The biaxial strain in the (001) plane at which AlInSbP (Pmm2) reaches a chosen in-plane stress

At which biaxial strain in the (001) plane does the in-plane stress of AlInSbP (Pmm2) reach -1.24 GPa, within 0.20 GPa? To answer this I ran calculations with PBE in GPAW. Please keep in mind that the runs are restricted to -2, -1, +1 and +2 %.

The starting point was +1 %, where the result was 0.82 GPa. With the result too high, I relied on the fact that more stretching needs more tensile stress. That points towards -1 %, which gave -0.85 GPa. The direction was right, though the step was too small. A run further on, at -2 %, gave -1.77 GPa. The target of -1.24 GPa falls between the results for the neighbouring settings -2 % and -1 %. Since neither result is within the tolerance, no setting qualifies. The best available is -1 %, with -0.85 GPa, and a linear estimate between the two results gives about -1.4 %.